Screening of crystals of space group Imm2 for a target minimum optical phonon frequency

The task is to find, among 10 crystals of space group Imm2, one with a minimum optical phonon frequency of 117.5 cm⁻¹ within 3.0 cm⁻¹. Candidates are calculated one by one with SevenNet-0 in SevenNet 0.13.0.

Earlier calculations give the bulk modulus of each candidate:

| candidate | bulk modulus (GPa) |
|---|---|
| HfTiCrN3 | 261 |
| TaNbP2 | 193 |
| Sr2Ca2Bi2O | 28 |
| HfSiGePbO8 | 190 |
| Mg2Zn3O5 | 123 |
| SiSn | 54 |
| Mg3Te2Se | 38 |
| HfTiRuN3 | 232 |
| Al2Ga3Sb4As | 47 |
| Cd2SnTe2Se | 44 |

Among crystals of space group Imm2, a higher bulk modulus has mostly gone with a higher minimum optical phonon frequency in earlier results, and the search uses this as a guide. The search starts with Mg2Zn3O5, which gives 85.5 cm⁻¹. To raise the result, a crystal with a higher bulk modulus is taken: TaNbP2 (193 GPa). Its result is 109.8 cm⁻¹. A straight line through the two latest results gives about 215 GPa for the bulk modulus. The nearest candidate left, HfTiRuN3 at 232 GPa, gives 72.6 cm⁻¹. The result for HfTiRuN3 moved away from the target, against the rule of thumb, so the bulk modulus is not all that counts. Since the value lies below the target, HfTiCrN3 is chosen next for its higher bulk modulus of 261 GPa. It yields 118.0 cm⁻¹. This is the crystal that was looked for, and the search stops here.